We look for a crystal with a minimum direct gap of 1.00 eV, within 0.07 eV, among 10 crystals that contain lithium. Each candidate is calculated separately with PBEsol, using GPAW.

The mean atomic mass is already known for each candidate and is listed in the following table.

| candidate | structure | mean atomic mass (u) |
|---|---|---|
| KLiS | P6_3/mmc | 26.03 |
| LiGa2AgS4 | I-42m | 47.81 |
| Li2CuSb | F-43m | 49.80 |
| LiSb3O8 | P2_1/c | 41.68 |
| Na5LiS6 | Amm2 | 26.19 |
| BaCaLi2As2 | P-3m1 | 56.86 |
| Cs3LiGe4 | Pnma | 87.02 |
| Li2HCl | R-3m | 12.58 |
| BaLi2Se2 | I4/mmm | 61.83 |
| Li4PH | I4_1/a | 9.96 |

Previous work on crystals that contain lithium indicates that a higher mean atomic mass usually accompanies a smaller minimum direct gap. This relation helps decide which candidate to try next. For Na5LiS6, the first candidate, the result is 1.61 eV. The result lies above the target, so the next choice is LiSb3O8, with a higher mean atomic mass of 41.68 u. This gives 0.99 eV. The value of 0.99 eV for LiSb3O8 satisfies the target of 1.00 eV, and the search is complete after two runs.